For SrTe (rock salt), we look for the biaxial strain in the (111) plane at which the minimum direct gap comes to 2.268 eV within 0.005 eV. All runs use WC and are done in FLEUR MaX-R8.1. We took structures that had already been relaxed with PBEsol. Runs can be done at 0, +1.2, +2.4 and +3.6 %, but not at any setting in between or beyond.

We start at 0 % and get 2.330 eV. The first run used the setting at one end of the range, and its value came out too high. That leaves only settings on one side, so the next run uses +2.4 %. It gives 2.268 eV. This result is close enough, so no further runs are needed.